Using r2SCAN in VASP 6.6.1, we calculate the minimum direct gap of one candidate at a time, looking among 15 films with (010) faces that contain sulfur for one that gives 2.413 eV within 0.100 eV. Earlier calculations give the mean nearest-neighbour distance for every candidate, as shown in the following table.

<table>
<tr><th>candidate</th><th>crystal structure</th><th>film</th><th>mean nearest-neighbour distance (Å)</th></tr>
<tr><td>InCuSeS(010)</td><td>Cc</td><td>8.0 Å</td><td>2.34</td></tr>
<tr><td>SrSO3(010)</td><td>P2_1/m</td><td>10.5 Å</td><td>1.73</td></tr>
<tr><td>Cd3SeS2(010)</td><td>Imm2</td><td>6.3 Å</td><td>2.51</td></tr>
<tr><td>BiSI(010)</td><td>Pnma</td><td>6.2 Å</td><td>2.70</td></tr>
<tr><td>Ag2S(010)</td><td>Cmcm</td><td>6.9 Å</td><td>2.40</td></tr>
<tr><td>PbSO3(010)</td><td>P2_1/m</td><td>8.0 Å</td><td>1.73</td></tr>
<tr><td>Cd3Se2S(010)</td><td>Cmc2_1</td><td>3.7 Å</td><td>2.51</td></tr>
<tr><td>BaCSNCl(010)</td><td>P2_1/m</td><td>4.6 Å</td><td>1.95</td></tr>
<tr><td>Cd5HgS6(010)</td><td>Cm</td><td>18.9 Å</td><td>2.52</td></tr>
<tr><td>Tl3AsSe2S(010)</td><td>Cm</td><td>4.8 Å</td><td>2.58</td></tr>
<tr><td>Zn2BeTeS2(010)</td><td>Imm2</td><td>3.9 Å</td><td>2.22</td></tr>
<tr><td>CuAgS(010)</td><td>Pnma</td><td>7.9 Å</td><td>2.27</td></tr>
<tr><td>TaTlS3(010)</td><td>Pnma</td><td>5.2 Å</td><td>2.38</td></tr>
<tr><td>ZnCdSeS(010)</td><td>Pmc2_1</td><td>21.1 Å</td><td>2.42</td></tr>
<tr><td>TlBS3(010)</td><td>P2_1/c</td><td>5.9 Å</td><td>2.15</td></tr>
</table>

Earlier results tell us something helpful about films with (010) faces that contain sulfur: those with a larger mean nearest-neighbour distance mostly have a smaller minimum direct gap. We let this guide the search. To begin, we take Cd3Se2S(010), which gives 2.221 eV. To bring the value up toward the target, we try ZnCdSeS(010), with a smaller mean nearest-neighbour distance of 2.42 Å. The result is 1.738 eV. For ZnCdSeS(010) the value went the wrong way, which the rule of thumb did not predict. This shows the mean nearest-neighbour distance is only part of the story, and the search continues. We are below the target, so we go to Zn2BeTeS2(010), whose mean nearest-neighbour distance of 2.22 Å is smaller. This gives 2.378 eV. This lies within the tolerance, so the search ends with this crystal.